## LaLuAl2O6 (P-3m1): setting the lattice parameter c by pressure

Using UPET with PET-OMat-S, runs for LaLuAl2O6 (P-3m1) at different values of pressure are made until the lattice parameter c comes within 0.01 Å of 11.20 Å. We can run at 0, 5, 10, 15 and 20 GPa, with nothing in between.

At 0 GPa, the first calculation returns 11.41 Å.

Result too high at this point. It is known that pressure usually shortens the lattice parameters. Following that, 5 GPa was tried and gave 11.35 Å.

Right direction, too short a step. Moving on to 10 GPa gives 11.30 Å.

The target should fall at about 20.0 GPa, going by a straight line through the last two runs. 20 GPa is the nearest available choice and gives 11.20 Å.

Close enough to 11.20 Å. Done after four runs.